# Maximum zone-centre phonon frequency without LO shift of CdHgSeS (R3m) against biaxial strain in the (0001) plane, aiming for a target value

For CdHgSeS (R3m), at which biaxial strain in the (0001) plane does the maximum zone-centre phonon frequency without LO shift come to 353.7 cm⁻¹ within 0.5 cm⁻¹? This is settled by Stillinger-Weber calculations in LAMMPS. We can run at -3, -2, -1 and 0 % and at no other settings.

A first calculation at 0 % comes out at 344.3 cm⁻¹. Value too low on the first run, at the limit of the range. With only one side left to try, -1 % is the obvious next step. It returns 347.9 cm⁻¹. The last two runs, joined by a straight line, point to roughly -2.6 %. Running at -3 %, the nearest available, gives 353.7 cm⁻¹. This meets the target of 353.7 cm⁻¹ to within the tolerance, and the search ends.